The task is to find the biaxial strain in the (10-10) plane that gives YScO3 (P6_3/mmc) a density of 4.471 g/cm³, to within 0.009 g/cm³. The density is calculated with PET-MAD-S 1.6 in UPET. Runs are possible at -1.2, 0, +1.2 and +2.4 % and at no other setting.

The search starts at -1.2 %, where the value is 4.535 g/cm³.

The current value is too high. Since stretching a crystal usually lowers its density, the setting should move accordingly. The next run uses 0 %. Its value is 4.473 g/cm³.

The result falls within the tolerance around the target. The search is complete after two runs.